### MnPt3 (Cu3Au type): setting the density by means of pressure

The pressure is varied until the density of MnPt3 (Cu3Au type) equals 19.5 g/cm³ to within 0.1 g/cm³. Each run is a calculation with LDA in GPAW 26.7.0. Calculations are available only at the following settings: 0, 3, 6 and 12 GPa.

The first run, at 0 GPa, gives 18.8 g/cm³. At this stage the result is too low. It is known that pressure raises the density. The search therefore moves to 3 GPa, where the calculated value is 19.0 g/cm³. A linear estimate based on the last two results places the target near 10.5 GPa. The run is made at the closest available setting, 12 GPa, and yields 19.6 g/cm³. The deviation from 19.5 g/cm³ is within the tolerance. The search is therefore complete after three runs.

The following table records every run described above, in the order of execution.

| pressure (GPa) | density (g/cm³) |
|---|---|
| 0 | 18.8 |
| 3 | 19.0 |
| 12 | 19.6 |